I looked for one of 12 crystals of space group Cm with a Debye temperature of 246 K within 20 K, calculating the candidates one by one with MACE-MPA-0 in MACE.

For guidance, the table below gives the known mean atomic mass of each candidate.

| candidate | mean atomic mass (u) |
|---|---|
| Al2Ga4Sb3P3 | 65.9 |
| In3SbAs2 | 102.7 |
| Si11Ge | 31.8 |
| AlIn5As6 | 87.6 |
| Si5SnC2 | 35.4 |
| ZrHfTi2N4 | 52.7 |
| Ta5VN3 | 110.9 |
| GaCd2CuTe4 | 108.6 |
| SiGe4C5 | 37.9 |
| Zr3GeSn2 | 97.3 |
| YScC3N6 | 23.1 |
| Co3RuSi2Ge2 | 59.9 |

I chose candidates with one trend in mind: in earlier results for crystals of space group Cm, those with a higher mean atomic mass tend to have a lower Debye temperature.

I started with Si11Ge, which came out at 544 K. That is too high, so the next candidate had a higher mean atomic mass: AlIn5As6, at 87.6 u. It gave 228 K. So this is the crystal in question, and the search ended after two runs.